Which of 13 crystals that contain oxygen has a band gap of 2.91 eV, within 0.20 eV? We calculate the band gap with G0W0@HSE06 in VASP, one candidate at a time. The structures were not relaxed with the method used for these calculations. They come from an earlier relaxation with HSE06.

Each candidate is listed with its mean atomic mass, which is known beforehand.

| candidate | structure | mean atomic mass (u) |
|---|---|---|
| Y2ScAlO6 | C2/m | 34.57 |
| HfSiO4 | F-43m | 45.10 |
| TiSnO3 | P4mm | 42.91 |
| Na3LiC2O6 | P-6m2 | 16.33 |
| Ca2Ti2SO5 | Fmm2 | 28.79 |
| KNbO3 | cubic perovskite | 36.00 |
| La2MgTiO6 | R-3 | 44.60 |
| YAlO3 | cubic perovskite | 32.78 |
| Y4Cu4SeS3O4 | I4mm | 53.06 |
| Sr2HfTiO6 | I4/m | 49.76 |
| SnO2 | rutile | 50.24 |
| TiSiO4 | F-43m | 23.32 |
| BaSnO3 | cubic perovskite | 60.81 |

We can use a trend from earlier results for crystals that contain oxygen: those with a higher mean atomic mass mostly show a smaller band gap. The first candidate is Na3LiC2O6, and its band gap comes out as 6.43 eV. The value is too high. TiSnO3, whose mean atomic mass is higher at 42.91 u, comes next and gives 2.97 eV. The result is within the tolerance, so this is the crystal we were looking for.